## Finding the biaxial strain in the (0001) plane that gives Na2MgSn (P6_3/mmc) a chosen in-plane stress

For Na2MgSn (P6_3/mmc), the in-plane stress depends on the biaxial strain in the (0001) plane. The search seeks an in-plane stress of −2.99 GPa, within 0.20 GPa. The calculations use SIESTA 5.4.2 with PBEsol. The possible settings are -3, -1.5, +1.5 and +3 %. Values between them were not calculated.

The first run is made at +3 %. The result is 2.04 GPa. The result so far was too high. Since more stretching needs more tensile stress, the next run used −1.5 %. It gave −1.31 GPa. By a linear estimate, the target lies at about −3.8 %. The run is made at −3 %, the nearest possible setting. It yields −2.85 GPa. This is within the tolerance, and the search ended.